Which of the crystals of space group R3 reaches the wanted formation energy?

Among 14 crystals of space group R3, we look for a formation energy of -0.51 eV/atom, within 0.09 eV/atom. One candidate at a time, SevenNet-l3i5 calculations in SevenNet give the formation energy. The table below lists the volume per atom of each candidate from earlier calculations.

\begin{tabular}{lr}
\hline
candidate & volume per atom (Å³) \\
\hline
Al2GaInO6 & 10.1 \\
Al2Cu3S6 & 19.7 \\
LuScAlBiO6 & 12.4 \\
HfZn2SnO6 & 11.8 \\
Zn2GeSnO6 & 10.9 \\
AlGa2N3 & 11.4 \\
Al2GaInSe6 & 22.9 \\
KNaNb2O6 & 13.4 \\
Si7Ge & 18.9 \\
CaSc2TiO6 & 12.2 \\
LiAlSn2O6 & 10.9 \\
Li2NbVS6 & 18.6 \\
Al2GaInS6 & 19.2 \\
Li2NbBiS6 & 20.9 \\
\hline
\end{tabular}

Earlier results for crystals of space group R3 show that those with a larger volume per atom mostly have a higher formation energy. We use this to guide the choice.

1. We start with LiAlSn2O6, which gives -1.99 eV/atom.
2. The result is too low. Next comes Li2NbVS6, whose volume per atom is larger at 18.6 Å³, and it yields -0.83 eV/atom.
3. A straight line through the last two results puts the target at a volume per atom of about 20.7 Å³. Of the crystals left, Li2NbBiS6 comes nearest, with 20.9 Å³. It gives -0.61 eV/atom.
4. Fitting a straight line to the last two results gives about 21.9 Å³ for the volume per atom. The closest candidate left is Al2GaInSe6 (22.9 Å³), which yields -0.57 eV/atom.

This crystal meets the target of -0.51 eV/atom, so the search ends after four runs.